This search looks through 14 crystals of space group P-3m1 for a Debye temperature of 650.7 K, within 20.0 K. I ran MACE-MPA-0 calculations in MACE 0.3.16 for one candidate after another. The table below gives the volume per atom of each candidate, taken from earlier calculations.

```
candidate   volume per atom (Å³)
PdPtTe2                   22.534
Sc2InN3                   12.003
TaNb2C3                   11.354
ZrNbC2                    12.810
In2Fe9GeC3                11.421
LaYAl2O6                  12.873
VMo3N4                     9.726
MnFe2Ni9                  11.244
LaLuAl2O6                 12.477
La3Sb2S                   31.702
Ir2RuSi6                  15.572
Al2GaInS6                 20.135
Sc5AlN6                   10.999
HfTi2N3                   10.324
```

Earlier results for crystals of space group P-3m1 show that those with a larger volume per atom mostly have a lower Debye temperature. I use this to guide the choice.

My first calculation was for VMo3N4. It gave 736.2 K.

To bring the value down, I picked Sc2InN3, with a larger volume per atom (12.003 Å³), and got 628.1 K.

From a straight line through the last two results, the target lies at a volume per atom of about 11.527 Å³. The run for In2Fe9GeC3, the nearest remaining candidate at 11.421 Å³, gave 514.6 K.

Against the rule of thumb, In2Fe9GeC3 moved away from the target. Since the volume per atom does not decide everything, I carried on. Since the value falls short of the target, I took Sc5AlN6, whose volume per atom is smaller at 10.999 Å³. The result was 888.7 K.

Since the value exceeds the target, I took TaNb2C3, whose volume per atom is larger at 11.354 Å³. The result was 649.6 K.

This crystal is the one I was looking for.